# Biaxial strain in the (0001) plane needed to reach a target minimum direct gap in GeBiSb3Te7 (P3m1)

At which biaxial strain in the (0001) plane does the minimum direct gap of GeBiSb3Te7 (P3m1) reach 0.35 eV, within 0.01 eV? This is answered here by calculations with LDA in CP2K 2026.2. Before these calculations, the structures had been relaxed with another method, r2SCAN+rVV10. Keep in mind that runs exist only for -1.5, -0.75, 0, +0.75 and +1.5 %, so the answer must be one of these settings.

The first run, at 0 %, gives 0.30 eV. Since the result is too low and a single run gives no direction, the next calculation is at +1.5 %. The result is 0.21 eV. Drawing a straight line through the last two points gives about −0.83 % for the target. The nearest setting we can use is −0.75 %. It gives 0.35 eV. Since this lies within the tolerance, the search is finished.